Finding the pressure that gives ZrPbSeO2 (P4/mmm) a chosen maximum zone-centre phonon frequency without LO shift

The question is what pressure brings the maximum zone-centre phonon frequency without LO shift of ZrPbSeO2 (P4/mmm) to 377 cm⁻¹, give or take 4 cm⁻¹. It is settled by PET-OMat-S calculations in UPET. No setting other than 0, 2.5, 5 and 7.5 GPa can be run.

First run at 5 GPa: the result is 430 cm⁻¹. That is too high, and one run does not show which way to go. A second run at 2.5 GPa gives 405 cm⁻¹. On a linear estimate the target lies at about −0.3 GPa. The nearest setting that can be used is 0 GPa. It gives 380 cm⁻¹. This is close enough, and the search ends.